## Mean nearest-neighbour distance of SiGeSn2 (Pmm2) as a function of biaxial strain in the (001) plane

Question: at which biaxial strain in the (001) plane does the mean nearest-neighbour distance of SiGeSn2 (Pmm2) reach 2.5595 Å, within 0.0020 Å? We answer this with GFN1-xTB calculations in tblite 0.8.0. The list of possible settings is fixed: -1.5, 0, +1.5 and +3 %. Runs at other settings are not possible.

The search begins at 0 %, with a result of 2.5399 Å.

So far the result is too low. From physics, stretching a crystal usually moves its atoms apart. The next setting is chosen on the side this points to. +3 % gives 2.5605 Å.

That is close enough to 2.5595 Å. We stop after two runs.

An interpolation between runs places the exact value of 2.5595 Å at about +2.85 %.